Which share of V replaced by Ti gives VO2 (C2/m) a lattice parameter c of 6.6396 Å, within 0.0070 Å? This is found by calculation, with PET-OMat-S in UPET. Calculations are limited to 0, 25, 50, 75 and 100 %.

First run at 25 %: the result is 6.5590 Å. Too low. The direction is not yet known, so a second run is made at 75 %. It gives 6.6234 Å. Still short of the target, so the search continues in the same direction to 100 %, giving 6.6415 Å. The result is within the tolerance. The search is complete after three runs.